Finding a target ionisation energy among films with (110) faces

The task is to find, among 14 films with (110) faces, a crystal with an ionisation energy of 5.3 eV, give or take 0.1 eV. Calculations with PBEsol, carried out in the unnamed code, are made for one candidate after another.

Earlier calculations give the band gap of each candidate, and these values are listed in the table below.

```
candidate         crystal structure                    film  band gap (eV)
Lu2Si2O7(110)                  C2/m                   5.3 Å          3.536
CdTe(110)               zinc blende                  13.8 Å          1.212
In2SbAs(110)                  I-42d                   8.9 Å          0.794
GaAlP2(110)                  Pmc2_1                  10.0 Å          1.495
GaN(110)                zinc blende                   6.4 Å          1.648
Th5Si5S4O16(110)                  –  13 Å, S at the surface          2.083
TiO2(110)                         –  10 Å, O at the surface          1.440
AgCl(110)                 rock salt                   3.9 Å          1.726
YPO4(110)                  I4_1/amd                  12.2 Å          4.938
LiF(110)                  rock salt                   9.9 Å          6.219
GaCuSe2(110)                  I-42d                  13.8 Å          0.824
WSiO4(110)                   I4_1md                   6.5 Å          0.297
Ca2Ge3O8(110)                  C2/m                  10.3 Å          3.034
Bi2SeO6(110)                   Ccce                  10.7 Å          2.584
```

Earlier results for films with (110) faces show that those with a larger band gap mostly have a higher ionisation energy as well. This trend guides the choice of which candidate to try next.

1. Our first calculation is for GaN(110), and it returns an ionisation energy of 5.9 eV.
2. That result is too high, so a crystal with a smaller band gap comes next: WSiO4(110), whose band gap is 0.297 eV. It gives 4.8 eV.
3. A straight line through the last two results puts the target at a band gap of about 0.911 eV. Of the candidates left, GaCuSe2(110) comes nearest, at 0.824 eV, and it gives 5.1 eV.
4. A linear estimate from the last two results places the target at a band gap of roughly 1.175 eV. Among those left, CdTe(110), with 1.212 eV, is nearest, and its result is 5.3 eV.

This crystal is therefore the one the search was looking for.